Searching crystals that contain oxygen for a wanted maximum zone-centre phonon frequency without LO shift

Which of 13 crystals that contain oxygen has a maximum zone-centre phonon frequency without LO shift of 924.21 cm⁻¹, within 20.00 cm⁻¹? We calculate the maximum zone-centre phonon frequency without LO shift for one candidate at a time, with MACE-MPA-0 in MACE.

We start from the mean nearest-neighbour distance values of the candidates, which come from earlier calculations:

| candidate | mean nearest-neighbour distance (Å) |
|---|---|
| YInCu2O4 (C2/m) | 1.9479 |
| CsLiNb2O6 (R3m) | 2.0122 |
| AlGaBi2O6 (R3) | 2.0085 |
| AlFeBi2O6 (R3) | 2.0230 |
| LaY3B4O12 (R32) | 1.5726 |
| CdPbO3 (cubic perovskite) | 2.2711 |
| CaZr3Pb2O9 (Amm2) | 2.1100 |
| TiSiO4 (P6_3mc) | 1.6577 |
| TaInGe2O6 (P4/mmm) | 2.1379 |
| Zn2MoSiO7 (Cm) | 1.7707 |
| CaZnCd2O4 (P3m1) | 2.1446 |
| Sr2TiBiO6 (P4/mmm) | 2.1698 |
| Zr2HfSiO8 (P-4m2) | 1.9854 |

We can use a trend from earlier results: in crystals that contain oxygen, a larger mean nearest-neighbour distance usually comes with a lower maximum zone-centre phonon frequency without LO shift.

First comes LaY3B4O12: 1211.63 cm⁻¹.

Too high. We pick a crystal with a larger mean nearest-neighbour distance, YInCu2O4 (1.9479 Å), and get 622.77 cm⁻¹.

A linear estimate from the last two results points to a mean nearest-neighbour distance near 1.7558 Å. The closest remaining candidate is Zn2MoSiO7, at 1.7707 Å, which gives 935.18 cm⁻¹.

That matches 924.21 cm⁻¹ closely enough, and we have found our crystal.